SCAN calculations in GPAW 26.7.0, one candidate at a time, seek a minimum direct gap of 2.6 eV (within 0.2 eV) among 16 crystals that contain aluminium. The structures used here are those relaxed with r2SCAN.

Known mean atomic mass of the candidates:

| candidate | mean atomic mass (u) |
|---|---|
| Al4SbAsP2 (P-42m) | 45.8 |
| Na3AlF6 (Fm-3m) | 21.0 |
| Al2Au2SeS3 (C2) | 77.9 |
| Al4Sb3P (Pmm2) | 63.0 |
| ScAlBi2O6 (P4/mmm) | 58.6 |
| BaTiAl2O6 (P4/mmm) | 33.5 |
| Mg2AlCuTe4 (I-42m) | 81.2 |
| Al8As5P3 (Amm2) | 42.7 |
| AlSiCN (P3m1) | 20.3 |
| AlInAs2 (R3m) | 72.9 |
| Al2GaAs3 (Imm2) | 58.1 |
| AlCuSeS (Cc) | 50.4 |
| Zn2Al3InO8 (Cm) | 32.5 |
| ZnAlNO (Pmc2_1) | 30.6 |
| LiTi2AlO6 (Pmm2) | 22.6 |
| LuAlO3 (Imma) | 50.0 |

In earlier results for crystals that contain aluminium, the minimum direct gap is mostly smaller where the mean atomic mass is higher. Candidates are chosen accordingly. Al4Sb3P comes first and gives 0.9 eV. This is too low, so a crystal with a lower mean atomic mass comes next: Al8As5P3, with 42.7 u. It gives 1.7 eV. To bring the value up, Zn2Al3InO8 with a lower mean atomic mass (32.5 u) is calculated next: 2.7 eV. The result is within the tolerance, and this crystal is the one sought.